Goal: a mean nearest-neighbour distance of 1.392 Å, within 0.020 Å, among 12 crystals of three elements. Method: HSE06 in the unnamed plane-wave code, applied to one candidate after another.

We already know the mean atomic mass of every candidate. It is listed below:

```
candidate,mean atomic mass (u)
TaNi2Si2 (I4/mmm),70.9
CdBiO3 (R3),73.9
AlInAs2 (P3m1),72.9
CeSnO4 (R-3m),53.8
TiTaSi4 (F222),56.9
CaTiO3 (I4/mcm),27.2
GaHO2 (Pnma),25.7
MgZnSe2 (R3m),61.9
ErWO4 (Cmmm),69.2
SnPb3Te4 (Pm-3m),156.3
Sc2CuO4 (I4/mmm),31.1
SrTiO3 (I4/mcm),36.7
```

We know something from earlier results. In crystals of three elements, the mean nearest-neighbour distance is mostly larger when the mean atomic mass is higher. The search uses this. The first candidate is TaNi2Si2. Its mean nearest-neighbour distance comes out as 2.331 Å. Above the target, so we move to a lower mean atomic mass. GaHO2 (25.7 u) yields 1.399 Å. This is the crystal we wanted. No further candidates are needed.